## Search for a specified minimum direct gap among crystals that contain molybdenum

Calculations with PBEsol in CP2K are used to search 12 crystals that contain molybdenum for a minimum direct gap of 3.3 eV, within 0.1 eV. One candidate is calculated at a time. Prior to these calculations, all structures were relaxed with r2SCAN. The table below lists the known mean atomic mass for each candidate.

```
candidate        mean atomic mass (u)
W3MoO12 (Cm)                     52.5
W2MoO9 (Cmmm)                    50.6
HfMoN2O2 (C2/m)                  55.7
MoTeO6 (P4/mbm)                  39.9
W3MoO12 (Pmm2)                   52.5
TaVMoO8 (Cm)                     41.4
MgZnMo2O8 (P2)                   34.1
MgCdMo2O8 (P2)                   38.1
V2MoO8 (Cmm2)                    29.6
CaMoO4 (I4_1/a)                  33.3
Ta2MoO8 (Cmm2)                   53.3
W3MoO12 (I4mm)                   52.5
```

Within crystals that contain molybdenum, earlier results show a smaller minimum direct gap for most of those with a higher mean atomic mass. This serves as a guide in choosing among the candidates.

The first candidate is Ta2MoO8, whose minimum direct gap comes out as 1.5 eV.

The result lies below the target, so CaMoO4 is taken next because of its lower mean atomic mass of 33.3 u. It gives 3.3 eV.

This is the crystal that was sought, and the search ends.